At what number of layers does the band gap of GaInSe2 (Cm) reach 1.388 eV, to within 0.030 eV? We answer this with calculations using r2SCAN+rVV10 in the unnamed plane-wave code. Calculations are possible at 1, 2, 3 and 4 layers, but not at any setting in between.

The first calculation is made at 2 layers and gives 1.654 eV. This is too high. With only one run it is not clear which way to go, so a second run is made at 1 layer. It gives 1.981 eV.

That moved the value away from the target. We therefore try the other side, at 3 layers, and obtain 1.469 eV. Not far enough yet, so the next run goes further, to 4 layers. The result is 1.373 eV. This is within the tolerance, so the search stops here.